We look among 12 elemental crystals for one whose Fermi velocity is 13.927 ×10⁵ m/s, to within 0.400 ×10⁵ m/s. Each candidate is calculated separately with PBE+D3(BJ) in VASP 6.6.1. The table lists the mean nearest-neighbour distance of every candidate, taken from earlier calculations.

```
candidate      mean nearest-neighbour distance (Å)
Cs (fcc)                                     5.389
Te (C2/m)                                    3.129
Mg (hcp)                                     3.106
Ag (fcc)                                     2.878
Ba (fcc)                                     4.408
S (R-3m)                                     2.543
Al (hcp)                                     2.796
Al (P6_3/mmc)                                2.811
Sn (I4/mmm)                                  3.267
Bi (bcc)                                     3.391
K (bcc)                                      4.471
Se (Pm-3m)                                   2.793
```

In earlier results for elemental crystals, mean nearest-neighbour distance and Fermi velocity mostly move in opposite directions: a larger mean nearest-neighbour distance, a lower Fermi velocity. That tells us where to look.

We start with Te, which gives 8.955 ×10⁵ m/s.

The value falls short. A smaller mean nearest-neighbour distance should help, so S, at 2.543 Å. It gives 14.966 ×10⁵ m/s.

A linear estimate puts the required mean nearest-neighbour distance at about 2.644 Å. Among the remaining crystals Se, at 2.793 Å, is nearest. Its result is 16.349 ×10⁵ m/s.

Se moves us away from the target instead of toward it. The mean nearest-neighbour distance alone does not settle it. We go on searching. Since that is too high, we pick a crystal with a larger mean nearest-neighbour distance, namely Ag at 2.878 Å. It gives 14.192 ×10⁵ m/s.

So this is the crystal we were looking for.